# Finding the pressure at which NiPt (P4/mmm) has a desired Fermi velocity

Calculations with AM05 in Elk were used to locate the pressure at which the Fermi velocity of NiPt (P4/mmm) came to 3.05 ×10⁵ m/s, within 0.01 ×10⁵ m/s. The calculations were carried out on structures relaxed with PBEsol. Only the settings 0, 4, 8 and 16 GPa were available for the calculations.

A first calculation was performed at 0 GPa and yielded 2.80 ×10⁵ m/s.

An extreme setting was used first, and its result was too low. This left settings on one side only. Of these, 8 GPa was calculated next, with a result of 2.93 ×10⁵ m/s.

Drawing a straight line through the last two points gave an estimate of about 15.4 GPa. The nearest available setting was 16 GPa, which gave 3.05 ×10⁵ m/s.

This value fell within the tolerance, so the search was concluded after three runs.